Which value of the share of In replaced by Al gives In2SbP (Cm) the wanted lattice parameter a

At which share of In replaced by Al does the lattice parameter a of In2SbP (Cm) come to 14.48 Å, within 0.04 Å? We answered this with PET-MAD-S 1.6 calculations in UPET. Only 0, 25, 50, 75 and 100 % are available as settings for the runs.

We started at 75 %. This gives 13.90 Å. The value falls short of the target. A second run at 50 % gives 14.20 Å. A straight line through the last two runs reaches the target at about 27 %. The nearest available setting is 25 %, which gives 14.37 Å. A straight line through the last two runs points to about 9 %. The run at 0 %, the nearest setting, gives 14.55 Å. No setting met the tolerance. The target of 14.48 Å lies between the results for 0 % and 25 %, which are neighbouring settings, but neither result is close enough. The closest is 0 %, with 14.55 Å. A straight line between the two results reaches the target at about 10 %.